## Target lattice parameter c of SrCa5 (C2/m) reached through the share of Sr replaced by Ba

The aim is a lattice parameter c of 6.888 Å for SrCa5 (C2/m), within 0.002 Å. The share of Sr replaced by Ba required is searched for with PBE in the unnamed code. No settings other than 0, 33.3, 66.7 and 100 % were considered in the runs.

Starting at 100 %, a value of 6.911 Å is obtained. The first run was made at the extreme setting and gave a value that is too high, so only settings on one side remain. The next run, at 33.3 %, gives 6.889 Å. The target of 6.888 Å is met within the tolerance, and the search is stopped.